For Ge2Se3S (C2), we need the biaxial strain in the (001) plane at which its density comes to 4.063 g/cm³ within 0.009 g/cm³. We find it with SevenNet-0 runs in SevenNet 0.13.0. Runs can only be done at -2.4, -1.2, 0, +1.2 and +2.4 %.

Starting at +2.4 %, the calculation yields 3.958 g/cm³. The value so far is too low. Since stretching a crystal usually lowers its density, the next run uses 0 %, which gives 4.044 g/cm³. Going further in the same direction, -2.4 % returns 4.132 g/cm³. Next comes -1.2 %, between -2.4 % and 0 %, where the target lies. It gives 4.087 g/cm³. No setting reaches the target. -1.2 % and 0 % are neighbours, and 4.063 g/cm³ lies between their results, yet neither falls within the tolerance. The closest is 0 %, with 4.044 g/cm³, and a straight line between the two results meets the target at about -0.5 %.